### A target net spin moment per atom among crystals that contain ruthenium

We want a crystal among 13 crystals that contain ruthenium whose net spin moment per atom is 1.314 μB to within 0.050 μB. Each candidate is calculated separately with PBE in GPAW. Earlier calculations give the density of states near the Fermi level of each candidate:

| candidate | DOS within 0.2 eV of the Fermi level (states/eV per atom) |
|---|---|
| Sr2ZrRuO6 (C2/m) | 0.27 |
| Ti3Al3Ru2 (Pmm2) | 0.81 |
| Co2PdRuGe4 (Pm) | 0.39 |
| Co8RhRu (P3m1) | 1.02 |
| Fe2NiRu (P4/mmm) | 1.67 |
| AlCoRu (I4mm) | 0.72 |
| CoRuH3 (Cmcm) | 0.70 |
| Al2CoPtRu2 (P4mm) | 0.76 |
| Al3CoCuRu (Amm2) | 0.44 |
| AgRuSO (R3m) | 0.50 |
| Ta2CrRuN4 (P3m1) | 0.44 |
| MnRu3 (Pmmm) | 1.11 |
| Sr2NbRuO6 (P4/mmm) | 0.25 |

Among crystals that contain ruthenium, a higher density of states near the Fermi level has mostly gone with a larger net spin moment per atom in earlier results, and the search uses this.

CoRuH3 is calculated first and gives 0.436 μB. The result lies below the target. A crystal with a higher density of states near the Fermi level comes next, Fe2NiRu (1.67 states/eV per atom), and gives 1.700 μB. This is too high, so the next candidate has a lower density of states near the Fermi level: Co8RhRu, at 1.02 states/eV per atom. It gives 1.292 μB. This crystal is the match, and the search concludes.